Setting the distance to the site's neighbours of WMoO6 (P4mm) by varying the share of O replaced by N

The aim here is to find the share of O replaced by N at which the distance to the site's neighbours of WMoO6 (P4mm) comes to 1.788 Å, within 0.008 Å. Each step is a PBE calculation run in VASP. Since calculations could be done at 0, 4.17, 8.33 and 16.67 % only, the question must be answered among these values.

A first calculation at 16.67 % yields 1.811 Å. Too high at the outermost setting: the remaining candidates all lie on one side. Moving to 8.33 %, we obtain 1.810 Å. Still short of the target, we push on to 4.17 %, where the result is 1.803 Å. That was in the right direction but fell short, so the next run is at 0 %, further along, which gives 1.761 Å. So the search ends without a match. Between 0 % and 4.17 % the result passes through 1.788 Å, but neither setting lands within the tolerance. The nearer is 4.17 % (1.803 Å). Interpolating linearly, the target would be met at about 2.7 %.